Target: an ionisation energy of 5.781 eV, within 0.100 eV, among 15 films that contain gallium. Candidates are computed one by one using HSE06@PBE in GPAW 26.7.0. Structures were relaxed beforehand with PBE. From earlier calculations, the candidates have the following band gaps:

```
candidate             crystal structure    film  band gap (eV)
Ga2O3(10-11)                       R-3c   4.2 Å           3.85
AlGaO3(001)                        C2/m   5.6 Å           3.34
AgGaS2(110)                       I-42d   8.2 Å           2.66
AlGa3As2P2(010)                      Cm   8.0 Å           1.86
GaInAsP(010)                     Pmc2_1  21.5 Å           1.16
Ga5SbP4(100)                       Imm2   6.0 Å           0.99
GaIn2N3(100)                     Cmc2_1  15.6 Å           1.20
GaBAs2(11-20)                       R3m   3.7 Å           2.06
Ga3AlN4(010)                         Cm   6.4 Å           3.19
GaInP2(100)                      Pmn2_1   4.0 Å           2.73
AlGaSbAs(11-20)                     R3m   6.3 Å           0.66
Ga2Se3(010)                          Cc  18.0 Å           2.01
Li2AlGaO4(010)                     C2/m   7.2 Å           4.23
Al2GaAsN2(100)                     P2_1  15.5 Å           2.46
AlGa2In3As3P3(10-10)               P31m  18.5 Å           1.28
```

Earlier results show that, for films that contain gallium, the ionisation energy is mostly higher when the band gap is larger. This guides which candidate comes next.

Starting with GaInP2(100), the ionisation energy comes out as 6.151 eV.

Since the value is too high, we pick Al2GaAsN2(100) with its smaller band gap (2.46 eV) and obtain 5.968 eV.

By a straight line through the last two results, the target lies at a band gap of about 2.18 eV. The closest remaining crystal, GaBAs2(11-20) (2.06 eV), gives 5.830 eV.

That is within tolerance. This crystal is the one looked for, and the search ends.